## Setting pressure to reach a given density in VW2Si6 (Immm)

Task: find the pressure at which the density of VW2Si6 (Immm) reaches 8.521 g/cm³, within 0.030 g/cm³. Calculations with rev-vdW-DF2 in CP2K. Runs are available only at 0, 4, 8, 12 and 16 GPa.

At 0 GPa: 8.069 g/cm³. Value so far is too low. Since pressure raises the density, the next setting is 8 GPa, which gives 8.380 g/cm³. From a linear fit to the last two runs, target near 11.6 GPa. Closest setting 12 GPa gives 8.522 g/cm³. This is within the tolerance around the target of 8.521 g/cm³, so the search ends here after three runs.